### Minimum direct gap of Li3BiS3 (R3c) as a function of pressure

At which pressure does the minimum direct gap of Li3BiS3 (R3c) reach 3.4 eV, within 0.1 eV? Calculations with HSE03 in VASP answer this. The crystal structures were relaxed beforehand with PBEsol. The available settings are limited to 0, 5, 10, 15 and 20 GPa.

Starting at 20 GPa gives a value of 2.7 eV. The starting setting lay at the limit of the range, and its value was below the target. All remaining candidates lay on one side of it. 15 GPa was tried next and gave 2.8 eV. The direction was correct, the step too short. A run at 10 GPa gives 2.9 eV. Since the target was not yet reached, the search goes further to 5 GPa, which gives 3.1 eV. A linear estimate points to roughly -2.5 GPa, so the next run is at the nearest setting, 0 GPa. It gives 3.4 eV. This lies within the tolerance of the target, so the search ends.